For Zn5Cd3Se3S5 (Cm), the share of Zn replaced by Mg is sought at which the lattice parameter a equals 27.534 Å to within 0.030 Å. The runs use PBE in VASP. Calculations can be done at 0, 20, 60, 80 and 100 % and at no other setting.

The first value, obtained at 20 %, is 27.599 Å. The result exceeds the target, and a single run gives no direction. A second run at 60 % yields 27.799 Å. A straight line through the last two runs reaches the target at about 7 %. The nearest setting available is 0 %, which gives 27.466 Å. Both 0 % and 20 % miss 27.534 Å, although the target lies between their results and no setting exists between them. The best available choice is 20 %, which gives 27.599 Å. A linear estimate puts the crossing near 10 %.